## Setting the pressure to obtain a target mean nearest-neighbour distance for MnNiSb (half-Heusler)

In this exercise we ask at which pressure the mean nearest-neighbour distance of MnNiSb (half-Heusler) reaches 2.42 Å, within 0.01 Å. We answer the question with PBEsol calculations in Quantum ESPRESSO. Keep in mind that runs are available only at 0, 5, 10, 15 and 20 GPa, so the answer has to be one of these values.

We begin with a run at 0 GPa, which gives 2.52 Å. Since the value is too high and pressure usually brings the atoms closer together, there is no need to test settings on the other side. The next run, at 10 GPa, produces 2.46 Å. A linear estimate from the last two runs puts the target at roughly 16.7 GPa. The nearest setting available is 15 GPa, which gives 2.44 Å. The linear estimate based on the last two runs is about 20.0 GPa. Since 20 GPa is the nearest setting we have, we run there and find 2.42 Å. That is close enough to the target of 2.42 Å, and the search stops after four runs.